To find which of 12 crystals that contain chlorine reaches a band gap of 5.043 eV (within 0.200 eV), I calculated candidates one after the other using PBEsol in CP2K 2026.2.

Here are the known values of the mean atomic mass for all the candidates.

```
candidate    structure  mean atomic mass (u)
Au2ICl            R-3m                139.07
CsTiICl2        P4/mmm                 75.72
CsSnIBrCl         Pmmm                 98.77
Rb4HCl3           Imma                 56.15
RbClO4        P4_2/nmc                 30.82
Cs2NaYCl6        Fm-3m                 59.04
Cs4GaPCl12        R-3m                 58.76
Na2Ta2P3Cl3       Amm2                 60.72
Ta2Au2P3Cl3       Amm2                 95.51
CsSnBrCl2       P4/mmm                 80.48
CsCdBr2Cl       P4/mmm                 88.12
LuYCl5F           I4mm                 57.52
```

To choose, I relied on what earlier results show for crystals that contain chlorine: where the mean atomic mass is higher, the band gap is mostly smaller.

Cs4GaPCl12 came first and gave 0.355 eV.

The value was below the target. Going to a lower mean atomic mass meant RbClO4, at 30.82 u, which gave 5.040 eV.

Since this is within the tolerance, this crystal is the answer, found after two runs.